## Crystals of four elements screened for a given net spin moment per atom

This search went through 9 crystals of four elements to find one with a net spin moment per atom of 0.256 μB, within 0.040 μB, with the net spin moment per atom obtained for each candidate in turn from LDA calculations in GPAW. Structural relaxation had been carried out earlier with PBEsol, and the relaxed structures were used as given.

The table below gives the density of states near the Fermi level for each candidate, taken from calculations made earlier.

| candidate | structure | DOS within 0.2 eV of the Fermi level (states/eV per atom) |
|---|---|---|
| Fe2RuBiO6 | R3 | 0.570 |
| Ba2VMnO6 | Pmm2 | 0.230 |
| Sr2VMnO6 | P4/mmm | 0.223 |
| In2CoAu4Sn | Pmm2 | 0.838 |
| MnFe3NiPd | Pm | 1.379 |
| KVSeO | Pmm2 | 0.458 |
| CrMoBiSb3 | Pm | 0.948 |
| CoCuPdPt | Pmmm | 1.457 |
| MnFeCo3Ni3 | P-4m2 | 1.253 |

We used a trend seen in earlier results for crystals of four elements: a higher density of states near the Fermi level mostly went with a larger net spin moment per atom. First, CoCuPdPt was calculated, giving a net spin moment per atom of 0.617 μB. With the result too high, we chose CrMoBiSb3, whose density of states near the Fermi level of 0.948 states/eV per atom was lower. Its calculation gave 0.453 μB. A straight line through the last two results put the target at a density of states near the Fermi level of about 0.337 states/eV per atom. Of the candidates left, Ba2VMnO6 came nearest, at 0.230 states/eV per atom, and it gave 0.338 μB. That was too high, so a crystal with a lower density of states near the Fermi level came next: Sr2VMnO6, whose density of states near the Fermi level was 0.223 states/eV per atom. It gave 0.272 μB. With this result close enough to 0.256 μB, the search among the crystals was complete.